This search looks for the biaxial strain in the (0001) plane at which the minimum optical phonon frequency of SiO2 (P3_121) comes to 117 cm⁻¹, to within 1 cm⁻¹. PET-OMAD-S calculations, run in UPET. We can compute at 0, +0.75, +1.5 and +2.25 %, and at no setting in between.

The starting run, at 0 %, yields 120 cm⁻¹. Too high on the first run, which already used an extreme setting. The search can only continue on the opposite side. +1.5 % gives 113 cm⁻¹. A straight line through the last two runs reaches the target near +0.64 %. Nearest available setting +0.75 % gives 117 cm⁻¹. The target is met within tolerance after three runs. No further runs.